# Which share of In replaced by Al brings the lattice parameter c of ScIn3O6 (R3) to a set value?

At which share of In replaced by Al does the lattice parameter c of ScIn3O6 (R3) reach 13.377 Å, within 0.020 Å? You answer this with SevenNet-l3i5 calculations in SevenNet. For this task, you pick your runs from 0, 33.3, 66.7 and 100 % and from nothing else.

Run one uses 0 % and returns 14.703 Å. The first value is too high, and the setting behind it already lies at the edge of the range. The remaining candidates all lie on one side, and 33.3 % comes next. It yields 14.152 Å. A linear estimate from the last two runs points to about 80 %. You take the closest setting, 66.7 %, and get 13.421 Å. The last step went the right way but not far enough, so the next run goes further, to 100 %. It gives 13.363 Å. The value is within the tolerance, and the search ends after four runs.